Target minimum direct gap among crystals of space group C2/m

Which of 15 crystals of space group C2/m has a minimum direct gap of 1.3 eV, within 0.2 eV? The minimum direct gap is calculated with r2SCAN in the unnamed plane-wave code, one candidate at a time.

The table lists the formation energy of each candidate, as obtained in earlier calculations.

\begin{tabular}{lr}
\hline
candidate & formation energy (eV/atom) \\
\hline
YSc8AlGa2N12 & -1.70 \\
Sc2Ge2O7 & -2.77 \\
MgTa2O6 & -3.05 \\
Ca2TaN3 & -1.45 \\
Y2ScAg3O6 & -2.48 \\
Si3SnO8 & -2.53 \\
YNbO4 & -3.35 \\
YCN & -0.76 \\
V2Cd2O7 & -2.17 \\
HfSiGe2O8 & -2.48 \\
SnPb3S4 & -0.62 \\
HfGeO4 & -2.70 \\
Mg5SeS4 & -1.64 \\
ZnCd2C3N6 & -0.07 \\
Sr2Nb2O7 & -3.13 \\
\hline
\end{tabular}

Among crystals of space group C2/m, those with a higher formation energy have mostly had a smaller minimum direct gap in earlier results, and the choice of candidates follows this. Starting with Y2ScAg3O6 gives 2.8 eV. This is too high, so a crystal with a higher formation energy comes next: Ca2TaN3, with −1.45 eV/atom. It gives 1.7 eV. A linear estimate from the last two results places the target near a formation energy of −1.08 eV/atom. The closest remaining candidate is YCN, at −0.76 eV/atom, giving 1.4 eV. The result is within the tolerance, and this crystal is the one sought.